At which share of Na replaced by Li does the volume per atom of Na (bcc) reach 36.7 Å³, within 0.8 Å³? You answer this with PET-OMat-S calculations in UPET. For this task, you pick your runs from 0, 37.5, 87.5 and 100 % and from nothing else.

A first calculation at 87.5 % gives 22.1 Å³. Too low, and with only one point you cannot tell the direction. The next run, at 0 %, gives 36.9 Å³.

The value is within the tolerance, and the search ends after two runs. If you interpolate between the runs, you get about 1.2 % for exactly 36.7 Å³.